This report covers a search for the pressure that gives ZrN (rock salt) a Fermi velocity of 10.336 ×10⁵ m/s within 0.010 ×10⁵ m/s, based on PBE calculations in SIESTA. Calculations are restricted to the settings 0, 2, 4, 6 and 8 GPa.

A first run at 2 GPa gives a value of 10.200 ×10⁵ m/s. Too low. With one point the trend is unknown, so 4 GPa is tried next, giving 10.267 ×10⁵ m/s. The last two runs, joined by a straight line, point to roughly 6.1 GPa. Run at 6 GPa: 10.334 ×10⁵ m/s. This agrees with the target within tolerance, which ends the search.